Searching films with (001) faces for a wanted ionisation energy

Among 12 films with (001) faces, we look for one whose ionisation energy comes to 7.0 eV, with a tolerance of 0.2 eV. We compute the ionisation energy candidate by candidate, using PBEsol in GPAW.

The following table shows the band gap of the candidates, which earlier calculations provide.

```
candidate      crystal structure                    film  band gap (eV)
Al4SiO8(001)                C2/m                  22.1 Å          2.625
ZrO2(001)               P4_2/mnm                   6.5 Å          3.940
LaNbO4(001)               I4_1/a                  11.5 Å          3.868
CaTiO3(001)                 Pnma                   5.3 Å          3.100
Mg3Zn2O5(001)               Immm                  22.5 Å          1.388
Sc2AlN3(001)                Immm                   9.2 Å          0.842
NaAsF6(001)                Fm-3m                   4.0 Å          5.415
NaF(001)               rock salt                   6.9 Å          5.708
ZnSiO3(001)                 C2/m                  11.0 Å          2.881
CsCl(001)              rock salt                  10.3 Å          4.732
Li2Cu4S3(001)                  –  8 Å, Li at the surface          0.462
SiGeN2O(001)                P2_1                   9.6 Å          2.700
```

For films with (001) faces, earlier results link a larger band gap to a higher ionisation energy in most cases, and this guides the choice. Our first calculation treats Li2Cu4S3(001) and gives an ionisation energy of 3.1 eV. With the result below the target, we turn to a larger band gap. The candidate ZrO2(001) has a band gap of 3.940 eV and gives 6.5 eV. From a linear estimate based on the last two results, we expect the target near a band gap of 4.451 eV. The nearest remaining candidate is CsCl(001), at 4.732 eV, which yields 5.8 eV. For CsCl(001), the result departs from the target, which the rule of thumb does not predict. Other factors besides the band gap play a role, so we continue. To raise the result, we look for a crystal with a larger band gap. NaF(001), at 5.708 eV, gives 6.8 eV. That is close enough to 7.0 eV, and the search ends with this crystal.